Which biaxial strain in the (0001) plane gives HfAl2CdO6 (P-3m1) a density of 6.64 g/cm³, within 0.02 g/cm³? Runs with PET-MAD-S 1.6 in UPET 0.3.1 are carried out until this is settled. Calculations can be carried out only at the following settings: -1.5, 0, +1.5 and +3 %.

The run at 0 % serves as a starting point and gives 6.53 g/cm³. Because the current value is too low and stretching a crystal usually lowers its density, the setting is moved accordingly. The run at -1.5 % gives 6.64 g/cm³. With this value the target of 6.64 g/cm³ is met within the tolerance, and the search is finished.